This search looked for a crystal among 12 crystals that contain germanium whose minimum direct gap was 4.497 eV to within 0.200 eV. Each candidate was calculated separately with PBEsol in VASP 6.6.1. Before these calculations, the structures had been relaxed with PBE. Each candidate is listed below with its mean atomic mass, which was known before the search.

```
candidate     structure  mean atomic mass (u)
Si4Ge5Sn          I-4m2                 59.42
Sc2Ge2Te5            Cm                 97.02
SiGe               Pmma                 50.36
ZnGeP2            I-42d                 49.99
Mg2WGeO6             R3                 40.11
Si3Ge2O10            C2                 25.97
Hf2GeO6              C2                 58.40
GeC            wurtzite                 42.32
MgZnGe2O6            R3                 33.09
Cs2Ge2Br3Cl3      P-4m2                 75.71
Si2GeSnO8          Cmmm                 31.29
SiGeO4           P2_1/c                 27.45
```

The choice was guided by earlier results for crystals that contain germanium: in most of them, a higher mean atomic mass came with a smaller minimum direct gap. The first candidate was Cs2Ge2Br3Cl3, with a minimum direct gap of 0.803 eV. Since the last result fell short of the target, Si3Ge2O10 was tried next, as its mean atomic mass of 25.97 u was lower. It gave 4.393 eV. Its result lay close enough to the target of 4.497 eV, so this was the crystal that was looked for.